### Searching crystals that contain copper for a given maximum atomic spin moment

We are looking among 12 crystals that contain copper for one with a maximum atomic spin moment of 0.71 μB, give or take 0.10 μB. Each candidate is calculated separately with r2SCAN in GPAW 26.7.0.

We already have the mean nearest-neighbour distance for all candidates from earlier calculations. Here they are.

| candidate | structure | mean nearest-neighbour distance (Å) |
|---|---|---|
| NiCuPt | half-Heusler | 2.4284 |
| CuClF | half-Heusler | 2.4063 |
| TiCuMo | half-Heusler | 2.5943 |
| MnAlCu2 | Heusler | 2.5661 |
| K2CuF4 | P2_1/c | 2.1025 |
| Na2CuF4 | P2_1/c | 2.0224 |
| MnInCu2 | Heusler | 2.6749 |
| CrCuS2 | R3m | 2.2863 |
| Fe8Ni3Cu | P-3m1 | 2.5170 |
| VCuBr2F | P2/m | 2.3404 |
| AlCuRu | Imma | 2.4889 |
| CoCu2SnSe4 | I-42m | 2.4313 |

For crystals that contain copper, earlier results point to a pattern: when the mean nearest-neighbour distance is larger, the maximum atomic spin moment is mostly larger as well. We choose candidates with that in mind.

The first calculation, for AlCuRu, gives a maximum atomic spin moment of 1.04 μB. Too high. We move to a smaller mean nearest-neighbour distance and take NiCuPt, with 2.4284 Å, which gives 0.92 μB. From the last two results, a straight line gives a mean nearest-neighbour distance of about 2.3225 Å. Closest among the rest is VCuBr2F at 2.3404 Å, which gives 2.56 μB. Against the rule of thumb, VCuBr2F landed further from the target. The mean nearest-neighbour distance clearly is not the whole story, so we keep going. Since that is too high, we choose Na2CuF4, with a smaller mean nearest-neighbour distance of 2.0224 Å, and obtain 0.76 μB. That matches the target 0.71 μB within the tolerance, so this is the crystal we wanted.